Which of 14 crystals that contain cadmium has a mean nearest-neighbour distance of 2.1395 Å, within a tolerance of 0.0200 Å? To answer this, the mean nearest-neighbour distance is computed for each candidate in turn with PBEsol in Quantum ESPRESSO 7.5. The mean atomic mass of each candidate is already known and is listed in the following table.

| candidate | mean atomic mass (u) |
|---|---|
| Cd2PCl (P3m1) | 72.81 |
| Sr2CdTeS6 (I4/m) | 60.76 |
| K2CdCl2F2 (I4/mmm) | 42.79 |
| Zn2CdSeS2 (P3m1) | 64.38 |
| ZnCd2Se3 (I-4m2) | 87.85 |
| La2CdSnO6 (P2_1/c) | 60.49 |
| CdNi3O4 (Pm-3m) | 44.06 |
| BaCdF4 (P4/mmm) | 54.29 |
| Mg2Zn3CdO6 (Cm) | 37.76 |
| Mg2ZnCdO4 (C2/m) | 36.30 |
| In2CdO4 (spinel) | 58.01 |
| CaCdO2 (P4/mmm) | 46.12 |
| Cd2TeS (P3m1) | 96.12 |
| Zn3Cd2TeS4 (R3m) | 67.68 |

Among crystals that contain cadmium, previous calculations indicate that a higher mean atomic mass generally accompanies a larger mean nearest-neighbour distance. The search is directed accordingly.

1. The first candidate is Zn2CdSeS2, and its mean nearest-neighbour distance comes out at 2.3822 Å.
2. Because this value is above the target, the next calculation concerns CdNi3O4, whose mean atomic mass is lower, at 44.06 u. It returns 2.1477 Å.

At 2.1477 Å, the value obtained for CdNi3O4 meets the target, and the search concludes after two runs.